Search for NaYZr2O6 (Amm2): at what pressure is the density equal to 4.605 g/cm³, within 0.010 g/cm³? Each run is a PBE calculation in the unnamed code. Runs are available only at 0, 1.5, 3 and 6 GPa.

Starting at 0 GPa gives 4.544 g/cm³.

Current value: too low. It is known that pressure raises the density. That points to 1.5 GPa, which gives 4.600 g/cm³.

This is within the tolerance. The search ends.